Calculations with PBEsol+D3(BJ) in GPAW are used to find the thickness of a film with (11-20) faces at which the electron affinity of ZnCdSe2 (P3m1) equals 3.983 eV to within 0.020 eV. The geometries were taken from a previous relaxation with r2SCAN. Runs can only be made at the following settings: 6.2, 8.2, 10.3 and 12.4 Å.

A first run at 8.2 Å gives a value of 4.126 eV. The result lies above the target. A second run at 10.3 Å is made to find the direction and yields 4.221 eV. Since the last step increased the deviation, the search switches to 6.2 Å, which yields 3.981 eV. That meets the target of 3.983 eV within the set tolerance, so no further runs are needed.